# Tuning the band gap of Li4Br3Cl (Pm-3m) by shear strain between [001] and [110]

The shear strain between [001] and [110] giving Li4Br3Cl (Pm-3m) a band gap of 5.08 eV (within 0.01 eV) is sought. Each run uses PBE in ABINIT. Runs are available only at 0, +1.12, +2.25 and +3.38 %.

First run at 0 % gives 5.18 eV. Result of the first run is above the target. That run already sat at the limit of the range, so the search can only move one way. +1.12 % gives 5.15 eV.

From a linear fit to the last two runs, target near +3.7 %. Closest setting +3.38 % gives 5.08 eV. That meets the tolerance. No further runs needed.